# Identifying a crystal with the required ionisation energy from among films with (11-20) faces

Which of 13 films with (11-20) faces has an ionisation energy of 5.81 eV, within 0.04 eV? Candidates are calculated one by one, using PBEsol in VASP 6.6.1.

Values of band gap from earlier calculations are available for all candidates and are given here.

```
candidate,crystal structure,film,band gap (eV)
SnPbSeS(11-20),R3m,8.4 Å,0.891
ScTlSe2(11-20),R-3m,7.8 Å,1.274
Ga4CdSb4S(11-20),R3m,6.4 Å,0.269
Be2CdHgS4(11-20),P3m1,7.5 Å,1.840
MgHg2SeS2(11-20),P3m1,4.2 Å,2.279
ZnHgTeSe(11-20),P3m1,10.8 Å,0.821
CdSe(11-20),wurtzite,4.3 Å,2.159
CsKBr2(11-20),P-3m1,9.4 Å,4.056
CdHg4S5(11-20),R3m,6.2 Å,1.010
Cd5SeS4(11-20),R3m,6.2 Å,1.691
GaAgO2(11-20),R-3m,4.5 Å,0.911
Al2InBP4(11-20),P3m1,7.5 Å,1.301
MgHgTeSe(11-20),P3m1,6.7 Å,1.529
```

Earlier results for films with (11-20) faces show that those with a larger band gap mostly have a higher ionisation energy. This guides the choice of candidates.

The first calculation, for MgHgTeSe(11-20), yields 5.68 eV.

This is below the target, so a crystal with a larger band gap was chosen next: Be2CdHgS4(11-20), whose band gap is 1.840 eV. It gives 5.84 eV.

That matches the target of 5.81 eV, so this is the crystal being looked for.